Which of 14 crystals that contain vanadium has a mean nearest-neighbour distance of 2.1820 Å, within 0.0300 Å? To find out, I calculated the mean nearest-neighbour distance of the candidates one at a time with r2SCAN in the unnamed plane-wave code. For all candidates the mean atomic mass was already available, as follows:

| candidate | structure | mean atomic mass (u) |
|---|---|---|
| VWO5 | Amm2 | 45.0 |
| V2In4O7 | P-3m1 | 51.8 |
| K2TaVO6 | Fm-3m | 40.6 |
| V3WO8 | C2/m | 38.7 |
| NaCa2V3O10 | P4/mmm | 26.0 |
| NbV4N5 | R-3m | 36.7 |
| VGa3O7 | R3m | 33.8 |
| TaV6N7 | R-3 | 41.8 |
| HfTaVC2 | R3m | 86.9 |
| VCo | CsCl type | 54.9 |
| TaVSi2AsP | P4mm | 65.7 |
| V2GaC | R3m | 45.9 |
| VW2Si4Ge2 | Cm | 75.1 |
| TaVAl6 | P4/mmm | 49.2 |

For crystals that contain vanadium, earlier results indicate that the mean nearest-neighbour distance is mostly larger where the mean atomic mass is higher. The choice of candidates followed this.

The first calculation, for VWO5, gave 1.8627 Å.

That is too low, so I took a crystal with a higher mean atomic mass next: TaVSi2AsP, with a mean atomic mass of 65.7 u. It gave 2.5277 Å.

A straight line through the last two results puts the target at a mean atomic mass of about 54.9 u. Of the candidates left, VCo comes nearest, at 54.9 u, and it gave 2.5018 Å.

The result being too high, the next candidate was V2GaC, which has a lower mean atomic mass (45.9 u). It gave 2.1784 Å.

This is the crystal sought. The search took four runs in total.